The aim is to find, among 13 selenium-doped crystals, a crystal whose substitution energy is 2.42 eV to within 0.20 eV. The substitution energy was computed with MACE-MPA-0 in MACE, one candidate at a time.

For each candidate, the change in volume per atom is already known from earlier calculations, as listed below.

```
candidate,crystal structure,defect,change in volume (%)
Mg3Br4F2,I4/mmm,"Se-doped, cell of 36 atoms",-0.09
GaIn4SbP4,R3m,"Se-doped, cell of 30 atoms",0.79
Si3Ge3N8,Pm,"Se-doped, cell of 28 atoms",3.05
Li3TaO4,C2/c,"Se-doped, cell of 32 atoms",10.97
MnCd2S3,P3m1,"Se-doped, cell of 24 atoms",1.22
LiI,NiAs type,"Se-doped, cell of 48 atoms",-0.75
AlGa4N5,I-4,"Se-doped, cell of 30 atoms",4.72
Ga4AsP3,R-3m,"Se-doped, cell of 32 atoms",0.13
Ga3AlN4,P3m1,"Se-doped, cell of 32 atoms",4.62
Cs2HfCl6,Fm-3m,"Se-doped, cell of 36 atoms",2.32
Li2GaPTe,P4/mmm,"Se-doped, cell of 25 atoms",1.83
Be5SO4,R3m,"Se-doped, cell of 40 atoms",1.07
TaNbN2,Pmm2,"Se-doped, cell of 24 atoms",5.24
```

Earlier results for selenium-doped crystals show that those with a larger change in volume per atom mostly have a higher substitution energy. We use this to guide the choice of candidates. For the first candidate, Se-doped GaIn4SbP4, the calculation yields a substitution energy of -0.27 eV. The value lies below the target. A crystal with a larger change in volume per atom is therefore next: Se-doped TaNbN2, whose change in volume per atom is 5.24 %. It gives 4.50 eV. Fitting a straight line to the last two results gives a change in volume per atom of about 3.30 % for the target. The next candidate is Se-doped Si3Ge3N8 (3.05 %), the nearest one remaining, which gives 3.51 eV. A linear estimate from the last two results places the target near a change in volume per atom of 0.64 %. The closest remaining candidate is Se-doped Be5SO4, at 1.07 %, which gives 1.68 eV. The linear estimate based on the last two results is a change in volume per atom of about 1.87 %. We therefore calculated Se-doped Li2GaPTe, whose change in volume per atom of 1.83 % is the closest among those left, and obtained -1.15 eV. For Se-doped Li2GaPTe, the value moved away from the target instead of toward it. Clearly the change in volume per atom is not the only factor, but the search goes on. Since the result is too low, we moved to a larger change in volume per atom and calculated Se-doped Cs2HfCl6 (2.32 %), obtaining 2.28 eV. This crystal is the one we were looking for, and the search ends here.